### Which of the crystals that contain tellurium has the wanted band gap

This section searches 11 crystals that contain tellurium for a band gap of 0.6 eV, with a tolerance of 0.1 eV. The calculations use PBE0 in VASP 6.6.1 and proceed candidate by candidate. The crystal structures had been relaxed beforehand with a different method, r2SCAN. The candidates and their known mean atomic masses appear in the table.

\begin{tabular}{lrr}
\hline
candidate & structure & mean atomic mass (u) \\
\hline
CdTe & wurtzite & 120 \\
Mg4Te3Se & P-43m & 70 \\
Ga2Te3 & Imm2 & 104 \\
Pb3Te2S & I4/mmm & 151 \\
Zn3Cd3Te4S2 & Pm & 92 \\
Cd2HgTe2S & Imm2 & 119 \\
Hg4Te2SeS & P3m1 & 146 \\
MgMnTeSe & Pmm2 & 71 \\
HgTe & zinc blende & 164 \\
Cd4Hg2Te4SeS & C2 & 123 \\
Cd4Te3Se & P-43m & 114 \\
\hline
\end{tabular}

Among crystals that contain tellurium, a higher mean atomic mass has in earlier results mostly gone together with a smaller band gap. The search draws on this tendency.

Starting with Zn3Cd3Te4S2, we obtain 1.8 eV. The value lies above the target. A higher mean atomic mass is called for, and Cd4Hg2Te4SeS, at 123 u, gives 1.5 eV. The result exceeds the target. We therefore turn to Pb3Te2S, whose mean atomic mass of 151 u is higher. Its value is 1.3 eV. Since the value is too high, the next candidate should have a higher mean atomic mass. For HgTe (164 u), the result is 0.6 eV. With this result the target is met within the tolerance. This crystal is the answer, and the search took four runs.